I looked for a crystal among 9 crystals of space group P-3m1 that contain carbon whose longitudinal speed of sound is 7.1 km/s, allowing 0.1 km/s either way, using PBEsol in VASP on one candidate at a time. I list the volume per atom of each candidate here, as known from earlier calculations.

\begin{tabular}{lr}
\hline
candidate & volume per atom (Å³) \\
\hline
Zr2TaC2N & 11.8 \\
Nb4Al2CN & 14.1 \\
TaVC2 & 10.4 \\
Hf2TaC2N & 11.5 \\
Zr3C2 & 15.3 \\
HfMo2C3 & 10.7 \\
Hf2PC & 14.8 \\
Na2PdC2 & 17.9 \\
Ti2TaC2N & 10.1 \\
\hline
\end{tabular}

For crystals of space group P-3m1 that contain carbon, earlier results suggest that the longitudinal speed of sound is mostly lower when the volume per atom is larger. I pick the next candidate with this in mind.

The first run, on Hf2TaC2N, gives 6.4 km/s.

The result is too low. Next is TaVC2, whose volume per atom is smaller at 10.4 Å³, and it gives 7.3 km/s.

The last two results define a straight line that reaches the target at a volume per atom of about 10.6 Å³. Of the candidates not yet calculated, HfMo2C3 (10.7 Å³) is closest, and its result is 7.1 km/s.

This is the crystal I was looking for.